Using VASP at the r2SCAN+D3(BJ) level, we looked for a crystal among 14 crystals that contain titanium whose formation energy is −0.89 eV/atom, within 0.04 eV/atom, one calculation at a time.

The table lists the known mean atomic mass of every candidate.

| candidate | structure | mean atomic mass (u) |
|---|---|---|
| TiMoSe4 | P-6m2 | 77 |
| Ti4Te5S3 | Cm | 77 |
| Hf3TiS8 | P2/m | 70 |
| ZrHfTi2Se8 | P3m1 | 83 |
| TiSe2 | R-3m | 69 |
| ZrHfTi2Se8 | P2/m | 83 |
| ZrHfTi2S8 | P2/m | 52 |
| TiClO | Pmmn | 33 |
| Zr3TiSe4S4 | Cm | 64 |
| ZrTi2Te2Se4 | C2/m | 84 |
| TiMoS4 | Cm | 45 |
| TiPtSe4 | P2/m | 93 |
| Hf4TiSnS12 | P-1 | 70 |
| Ti4SeS7 | P3m1 | 41 |

The choice is guided by earlier results for crystals that contain titanium: in these, a higher mean atomic mass usually comes with a higher formation energy. For Zr3TiSe4S4, the first candidate, the formation energy is −1.63 eV/atom. The result is below the target, so we moved to TiPtSe4, whose mean atomic mass is higher at 93 u. It gives −0.80 eV/atom. A straight line through the last two results puts the target at a mean atomic mass of about 90 u. Of those left, ZrTi2Te2Se4 comes nearest (84 u), and it gives −1.22 eV/atom. The closest result was −0.80 eV/atom, obtained for TiPtSe4. That is not close enough, as the results and the guiding rule indicate a mean atomic mass between 84 u and 93 u, and no candidate left untried lies in that range. The search therefore closes without a result.